Using PBEsol in VASP 6.6.1, we calculate the density of states near the Fermi level of 10 films with (100) faces that contain cobalt one at a time until one comes to 1.04 states/eV per atom, within 0.05 states/eV per atom.

For reference, the table below lists the mean nearest-neighbour distance of every candidate, taken from earlier calculations.

```
candidate,crystal structure,film,mean nearest-neighbour distance (Å)
FeCo(100),Cmmm,8.3 Å,2.3596
Al6Co2RhRu3(100),P2/m,12.4 Å,2.5017
CoNi2PtSi8(100),–,"8 Å, Pt at the surface",2.3060
FeCoB2(100),Pmn2_1,7.5 Å,1.9250
Co3NiPd2(100),–,"8 Å, Ni at the surface",2.3845
FeCo2WP2(100),Pmn2_1,5.4 Å,2.2186
CoAgIr(100),Imm2,4.0 Å,2.4841
CoAg2Sn(100),P4/nmm,4.1 Å,2.5694
CoSb2O6(100),P4_2/mnm,7.0 Å,1.9632
CoNi6(100),C2/m,5.0 Å,2.3829
```

The choice is guided by what earlier results show for films with (100) faces that contain cobalt, namely that a larger mean nearest-neighbour distance mostly comes with a higher density of states near the Fermi level.

For the first candidate, CoNi6(100), the calculation gives 1.52 states/eV per atom. The result lies above the target. We therefore move to FeCo2WP2(100), with a smaller mean nearest-neighbour distance of 2.2186 Å, and obtain 0.94 states/eV per atom. Fitting a straight line to the last two results gives a mean nearest-neighbour distance of about 2.2469 Å for the target. The best match left is CoNi2PtSi8(100), with 2.3060 Å, and it gives 0.15 states/eV per atom. The result for CoNi2PtSi8(100) runs against the guide and away from the target, which shows that the mean nearest-neighbour distance alone does not settle the matter. The search continues. To bring the value up, we pick FeCo(100), whose mean nearest-neighbour distance of 2.3596 Å is larger. This yields 1.04 states/eV per atom. This result is within the tolerance of the target value, so the search stops, having needed four runs.